Here we search for the pressure that brings the lattice parameter a of CoRh (R-3m) to 2.5829 Å, to within 0.0030 Å. Each trial is a calculation with PBEsol in VASP. Only 0, 4, 8 and 12 GPa are available as settings for the runs, and any answer must be chosen from among them.

At 0 GPa, the starting point of the search, the result is 2.6041 Å. With a value that is too high, we can use what physics tells us to pick the next setting. In this case pressure usually shortens the lattice parameters, which points toward 4 GPa, and that setting gives 2.5907 Å. A linear estimate from the last two runs points to roughly 6.3 GPa. The nearest setting we can use is 8 GPa, which gives 2.5780 Å. No setting hits the target 2.5829 Å within the tolerance. It lies between the results for 4 GPa and 8 GPa, two neighbouring settings, and 8 GPa is the nearer of them, with 2.5780 Å. A straight line between those two results would meet the target at about 6.5 GPa.